# Identifying a crystal with a prescribed band gap among crystals of two elements

This section searches 11 crystals of two elements for one whose band gap equals 2.750 eV, allowing a deviation of 0.060 eV. Each candidate is calculated separately in PySCF with B3LYP. Structural relaxation had been carried out beforehand with r2SCAN, and the resulting structures were used without further change. The mean atomic mass of each candidate is already known and is listed in the following table.

| candidate | structure | mean atomic mass (u) |
|---|---|---|
| Li3Bi | Fm-3m | 57.45 |
| Li3Sb | Fm-3m | 35.65 |
| CsAu | CsCl type | 164.94 |
| AlSb | zinc blende | 74.37 |
| Li3N | P6_3/mmc | 8.71 |
| PbTe | rock salt | 167.40 |
| AlAs | zinc blende | 50.95 |
| BP | zinc blende | 20.89 |
| BSb | zinc blende | 66.28 |
| SiSn | wurtzite | 73.40 |
| GaSb | zinc blende | 95.74 |

The choice of candidates draws on earlier results for crystals of two elements, which indicate that a higher mean atomic mass mostly goes together with a smaller band gap.

The first candidate is Li3N, with a band gap of 3.019 eV. This value is too high, so a crystal with a higher mean atomic mass is considered next: Li3Sb, whose mean atomic mass is 35.65 u. It gives 1.783 eV. A straight line through the last two results places the target at a mean atomic mass of about 14.57 u. Of the remaining candidates, BP comes nearest, with 20.89 u, and it gives 2.757 eV. With this result, the crystal sought has been found, the target of 2.750 eV having been met after three runs.